The minimum direct gap of TiO2 (I4_1/amd) depends on the biaxial strain in the (001) plane. We look for the biaxial strain in the (001) plane at which it equals 2.772 eV, within 0.009 eV. All runs use r2SCAN in VASP. The allowed settings are -1, 0, +1 and +2 %, and no others.

At 0 %, the calculation gives 2.877 eV. This is too high. One run alone does not tell us which way to go, so we try +1 %. It gives 2.818 eV. A linear estimate from the last two runs gives about +1.8 %. The nearest setting we can use is +2 %. There the value is 2.768 eV. That is close enough to 2.772 eV. No further run is needed.

Here are all the runs in a single table. The rows follow the sequence of the work.

| strain (%) | minimum direct gap (eV) |
|---|---|
| 0 | 2.877 |
| 1 | 2.818 |
| 2 | 2.768 |